# Share of Pt replaced by Rh needed for a given Young's modulus in Pt (fcc)

Target for Pt (fcc): Young's modulus of 269 GPa, tolerance 10 GPa. The setting varied is share of Pt replaced by Rh. Calculations use PBEsol in VASP 6.6.1. Runs are possible only at 0, 25, 50, 75 and 100 %.

The first calculation, at 50 %, returns 330 GPa.

The value is above target. To find the direction, a second run at 75 % gives 397 GPa.

Drawing a line through the last two results gives about 27 %. At 25 % the result is 263 GPa.

Close enough to the target of 269 GPa. Search finished.